Calculations with LDA in GPAW are used to find the biaxial strain in the (001) plane at which the strain normal to the plane of GaBAs2 (P-4m2) equals 0.79 % to within 0.20 %. Within this work, runs are possible at -2.4, -1.2, +1.2 and +2.4 % and at no other settings.

With −2.4 % as the first setting, the result is 1.66 %. It is known that a crystal that is stretched in a plane usually gets thinner across it. With the present value too high, the next run therefore uses +1.2 %, which yields −0.85 %. From a straight line through the last two points, about −1.2 % should reach the target. Running at the nearest setting, −1.2 %, gives 0.83 %. The tolerance is satisfied at this point, which concludes the search.